### Finding the biaxial strain in the (100) plane for a target mean nearest-neighbour distance in Rb4HCl3 (P4/mmm)

Calculations with PBEsol+D3 in SIESTA 5.4.2 are used to find a suitable biaxial strain in the (100) plane for Rb4HCl3 (P4/mmm). The target is a mean nearest-neighbour distance of 3.1274 Å. The tolerance is 0.0020 Å. Runs are possible only at the following settings: -1.5, -1, -0.5 and 0 %.

The search starts at 0 %. The result is 3.1543 Å.
The value so far is too high. Since stretching a crystal usually moves its atoms apart, the next setting is taken from the side this points to. That setting is -1 %. It gives 3.1262 Å.
The result is close enough to the target. The search finishes after two runs.
From the runs, the setting for exactly 3.1274 Å is estimated at about -0.957 % by interpolation.